The task is to determine the biaxial strain in the (001) plane at which the band gap of Bi3SbPClO4 (Cm) reaches 1.14 eV, within 0.01 eV. This is addressed by calculations with PBE in Quantum ESPRESSO 7.5. Only the following settings can be evaluated: -1.2, 0, +1.2 and +2.4 %.

The starting point is 0 %. The result there is 1.03 eV. With the value too low and only one run available, the correct direction is unknown. A run at +1.2 % gives 1.09 eV. A linear estimate from the last two runs places the target near +2.2 %. The run is therefore made at +2.4 %, the closest available setting, and gives 1.14 eV. The result agrees with the target of 1.14 eV within the tolerance, so no further runs are needed.

For reference, the complete set of runs is tabulated below in the sequence in which they were carried out.

\begin{tabular}{lr}
\hline
strain (\%) & band gap (eV) \\
\hline
0 & 1.03 \\
1.2 & 1.09 \\
2.4 & 1.14 \\
\hline
\end{tabular}